Looking for the right band gap among crystals of three elements

Among 11 crystals of three elements, we calculate the band gap of one candidate at a time with HSE03 in VASP, looking for one within 0.100 eV of 1.076 eV. The crystal structures were relaxed beforehand with PBE, a different method from the one used for these values. The mean atomic mass of every candidate is already known:

| candidate | structure | mean atomic mass (u) |
|---|---|---|
| BeSiAs2 | R3m | 46.74 |
| Cd5Hg3Te8 | Cm | 136.54 |
| TiSnO4 | P2_1/c | 38.43 |
| V2Zn2O7 | C2/m | 31.33 |
| BaCu2Se2 | I4/mmm | 84.47 |
| CoAgP4 | P2_1/c | 48.45 |
| ZnPbTe2 | R3m | 131.94 |
| Ga3As2N | I-4m2 | 62.17 |
| YNbO4 | P-4m2 | 40.97 |
| Ga2SbAs | P3m1 | 84.03 |
| Ti2CO6 | C222 | 22.64 |

Among crystals of three elements, a higher mean atomic mass has mostly gone together with a smaller band gap in earlier results. That helps decide which candidate to try.

Our first calculation, for Ti2CO6, gives 4.374 eV. The value lies above the target. A crystal with a higher mean atomic mass should help, so BaCu2Se2 (84.47 u) is next, giving 1.089 eV. That matches the target of 1.076 eV, so this crystal is the one the search was after.